At which biaxial strain in its plane does the band gap of Mg2Cd2I5Cl3 (single layer) reach 2.338 eV, to within 0.010 eV? Calculations with LDA in SIESTA answer the question. The structures themselves come from an earlier relaxation with PBEsol. The available runs cover 0, +1, +2 and +4 % and nothing in between.

The search opens at 0 %, where the result is 2.129 eV. With the first run at an extreme setting already falling short, the search can move in one direction only. It continues with +1 % and obtains 2.186 eV.

A linear estimate from the last two results points to about +3.7 %. We run the nearest available setting, +4 %, and get 2.333 eV. With the target reached within the tolerance, no further runs are needed. In total the search took three runs.